For GaInP2 (P-4m2), I searched for the strain along [110] under uniaxial stress that gives a volume per atom of 23.68 Å³, within 0.01 Å³. The runs used PET-OMat-S in UPET. The runs are limited to -0.75, 0, +0.75 and +1.5 %.

I started at 0 %. That gives 23.56 Å³. Right now the value is too low. Since stretching a crystal usually gives it more volume, I moved to +1.5 %. The value there is 23.68 Å³. That result meets the target within the tolerance. No further runs are needed.